The search covers 13 crystals that contain silver and seeks a density of 12.96 g/cm³, within 0.40 g/cm³, using WC in SIESTA 5.4.2 for one candidate after another. Below, the table shows the mean atomic mass of each candidate, available beforehand.

```
candidate   structure  mean atomic mass (u)
Al2CoAg        P4/mmm                 55.19
NaAgO          P4/mmm                 48.95
LiAgF2         Pmn2_1                 38.20
InNi2AgSb        P3m1                 92.37
AgAu           P4/mmm                152.42
Ta2AgAu          Pmmm                166.69
InAgSe2          R-3m                 95.16
Ag2AuSn3         Cmmm                128.14
Mg2CdAg       Heusler                 67.22
Ag3Au      Cu3Au type                130.15
GaAg3O3           R32                 63.05
GaAgO2           P3m1                 52.40
MgAg3      Cu3Au type                 86.98
```

The search relies on a trend from earlier results for crystals that contain silver: where the mean atomic mass is higher, the density is mostly higher as well.

The search starts with Ta2AgAu, whose density comes out at 16.19 g/cm³. Since the value lies above the target, the search picks Ag2AuSn3, whose mean atomic mass of 128.14 u is lower. It gives 9.99 g/cm³. A linear estimate from the last two results places the target near a mean atomic mass of 146.61 u. The closest candidate left is AgAu, at 152.42 u, which yields 15.01 g/cm³. By a linear estimate, the target corresponds to a mean atomic mass of about 142.50 u. Of the candidates left, Ag3Au with 130.15 u comes closest and returns 12.88 g/cm³. With this match, the search concludes after four runs.